For Si (I4/mmm), the aim is to find the share of Si replaced by Ge at which the mean nearest-neighbour distance comes to 2.350 Å within 0.004 Å. Calculations with r2SCAN, carried out in VASP 6.6.1, settle the matter. The calculations, however, can be carried out only at the settings 0, 25, 62.5, 87.5 and 100 %, and the answer must therefore be sought among these values.

A first calculation at 87.5 % yields 2.428 Å. The result exceeds the target. With only one run it is not yet known which way the setting should change, so a second run follows at 25 %, and it yields 2.362 Å.

Moving on in the same direction, as the last step did not go far enough, we reach 0 %, where the calculation gives 2.342 Å. With 0 % and 25 % adjacent among the available settings and their results lying on opposite sides of 2.350 Å, no setting remains that could satisfy the tolerance. The nearest result, 2.342 Å, comes from 0 %. A linear estimate between the two suggests that the target would be met at about 10 %.